In this exercise we look among 11 crystals of space group P3m1 for one with an elastic constant C33 of 323 GPa, within 8 GPa. The elastic constant C33 is calculated for one candidate at a time with PET-OMat-S in UPET. For every candidate the mean nearest-neighbour distance is known from earlier calculations, and the table below summarises these values.

```
candidate   mean nearest-neighbour distance (Å)
TaGe2B                                   2.2855
Ti2TaNbCo8                               2.4778
Pb3TeSeS                                 3.0922
TiNbN2                                   1.9731
HfTa3Al2C2                               2.3632
Co7Cu3                                   2.4548
Si5Ge5C2                                 2.1928
NbW2C2N                                  2.1979
CuAg2Ru                                  2.6849
Ni7Si2Ge2                                2.3303
Nb2CoCuSn2                               2.6287
```

Since earlier results for crystals of space group P3m1 show that those with a larger mean nearest-neighbour distance mostly have a lower elastic constant C33, we let the mean nearest-neighbour distance guide our choice.

We begin the search with TaGe2B, obtaining an elastic constant C33 of 212 GPa. Because the value is below the target, we look for a smaller mean nearest-neighbour distance and take Si5Ge5C2 (2.1928 Å). Its result is 211 GPa. The result for Si5Ge5C2 moved away from the target, against the rule of thumb, so the mean nearest-neighbour distance is not all that counts. We continue the search. Since we are below the target, the next candidate should have a smaller mean nearest-neighbour distance. We choose TiNbN2, whose mean nearest-neighbour distance is 1.9731 Å, and get 330 GPa. This crystal is therefore the one we were looking for, and the search ends here.